Selecting a crystal by energy above the bulk from among sheets that contain antimony

The aim is to find, among 10 sheets that contain antimony, one with an energy above the bulk of 0.51 J/m² within 0.01 J/m². Candidates are calculated one by one using r2SCAN+D3(BJ) in the unnamed plane-wave code. Values of mean nearest-neighbour distance from earlier calculations are available for all candidates:

```
candidate             form  mean nearest-neighbour distance (Å)
Bi4Sb2Te9     single layer                                 3.05
Bi5SbTe9          2 layers                                 3.07
In2Bi2Sb2Te9  single layer                                 2.97
SbSe2             4 layers                                 2.51
Bi2Sb4Te9     single layer                                 3.03
InSbTe2Se     single layer                                 2.92
BiSbTeSe2     single layer                                 2.93
SbS2          single layer                                 2.29
Sb4Te3Se2S    single layer                                 2.87
BiSb5Te9          2 layers                                 3.03
```

The search draws on a trend seen in earlier results for sheets that contain antimony, where a larger mean nearest-neighbour distance mostly comes with a lower energy above the bulk.

1. We begin with BiSbTeSe2, which gives 0.34 J/m².
2. The last result is short of the target, so the search moves to SbS2, which has a smaller mean nearest-neighbour distance (2.29 Å). It returns 0.51 J/m².

This crystal meets the target of 0.51 J/m², which concludes the search after two runs.